The question addressed here is what shear strain between [001] and [110] gives SiPbO3 (cubic perovskite) a band gap of 1.514 eV, within 0.006 eV. It is answered by a sequence of PBE calculations in Quantum ESPRESSO 7.5. The calculations start from structures that had already been relaxed at the PBEsol level. Calculations are available only at the following settings: 0, +2.25, +4.5 and +6.75 %.

Starting at +6.75 %, the value obtained is 1.450 eV. At the extreme setting used first, the value was too low. This leaves only the settings on one side to be tried. The run at +2.25 % gives 1.559 eV. A straight line through the last two runs reaches the target at about +4.1 %. The nearest available setting is +4.5 %, which gives 1.518 eV. This lies within the tolerance around the target of 1.514 eV, and the search ends after three runs.